Finding the strain along [1-100] under uniaxial stress that gives CrAgS2 (R3m) a target volume per atom

The task is to find the strain along [1-100] under uniaxial stress that puts the volume per atom of CrAgS2 (R3m) at 17.30 Å³, with a tolerance of 0.01 Å³. We calculate with PBEsol, using VASP. The available settings are -1.5, -0.75, 0, +0.75 and +1.5 %. There are no runs at any other setting.

Starting point: 0 %, which gives 17.42 Å³. We know that stretching a crystal usually gives it more volume. With the current value too high, that points to −0.75 %, and the run there gives 17.36 Å³. Draw a straight line through the last two points: it hits the target near −1.50 %. We take −1.5 %, the closest setting, and get 17.30 Å³. Inside the tolerance. The search finishes after three runs.